We look for the biaxial strain in the (0001) plane that brings the volume per atom of Ga2In2TeSe3 (P3m1) to 27.55 Å³, to within 0.08 Å³, with PBE+D3(BJ) calculations run in GPAW. Only -4.5, -3, -1.5 and 0 % are available as settings for the runs.

The run at -4.5 % comes first and returns 26.34 Å³. The current result is too low. Because stretching a crystal usually gives it more volume, the step goes to -1.5 %. It gives 27.50 Å³. That meets the target 27.55 Å³ within the tolerance. Search complete after two runs.